Selecting among sheets that contain gallium by their work functions

This search targets a work function of 4.89 eV (within 0.03 eV) among 11 sheets that contain gallium. I calculate candidates one by one with PBEsol in VASP. I start from the mean nearest-neighbour distance values of the candidates, known from earlier calculations and collected in the following table.

```json
[
  {"candidate": "GaSbTe2Se", "mean nearest-neighbour distance (Å)": 2.7934},
  {"candidate": "GaBiTeSe2", "mean nearest-neighbour distance (Å)": 2.6950},
  {"candidate": "Ga2Te2Se", "mean nearest-neighbour distance (Å)": 2.6631},
  {"candidate": "Ga2PBr", "mean nearest-neighbour distance (Å)": 2.4412},
  {"candidate": "AlGa3P2Br2", "mean nearest-neighbour distance (Å)": 2.4522},
  {"candidate": "GaSbTe3", "mean nearest-neighbour distance (Å)": 2.8738},
  {"candidate": "GaGeSbTe4", "mean nearest-neighbour distance (Å)": 2.8609},
  {"candidate": "GaSb", "mean nearest-neighbour distance (Å)": 2.7497},
  {"candidate": "GaSbSe3", "mean nearest-neighbour distance (Å)": 2.6661},
  {"candidate": "GaSbTeSe2", "mean nearest-neighbour distance (Å)": 2.7501},
  {"candidate": "GaP", "mean nearest-neighbour distance (Å)": 2.4522}
]
```

Earlier results for sheets that contain gallium show that those with a larger mean nearest-neighbour distance mostly have a smaller work function. I use this trend to guide the choice of the next candidate.

GaBiTeSe2 is calculated first and gives 5.49 eV. Since the value is too high, the next candidate should have a larger mean nearest-neighbour distance. I take GaGeSbTe4 (2.8609 Å), which yields 4.84 eV. The value lies below the target, so I select GaSbTe2Se, with a smaller mean nearest-neighbour distance of 2.7934 Å. I find 4.93 eV. I conclude the search after three runs without finding the wanted crystal. The search rule, together with the computed values, places the required mean nearest-neighbour distance between 2.7934 Å and 2.8609 Å, and none of the candidates not yet tried lies there. Of all results, the value for GaSbTe2Se, 4.93 eV, came closest.